## Search for the share of Sr replaced by Pb at which SrAlGeH (P3m1) reaches a target density

It is to be determined at which share of Sr replaced by Pb the density of SrAlGeH (P3m1) reaches 6.962 g/cm³, within 0.100 g/cm³. This is answered by calculations with PBEsol in GPAW 26.7.0. Runs are restricted to the settings 0, 33.3, 66.7 and 100 %.

The search is started at 0 %, where 4.136 g/cm³ is found. The first run was made at the extreme setting of the range, and the value obtained there was too low. Only settings on one side remain, so 33.3 % is run next. It gives 5.006 g/cm³. Since the last change brought the value closer but not yet to the target, a run at 66.7 %, beyond the previous setting, is carried out and yields 5.939 g/cm³. Moving on in the same direction, a run at 100 % is made, giving 6.953 g/cm³. This result is accepted as within the tolerance, and the search is concluded.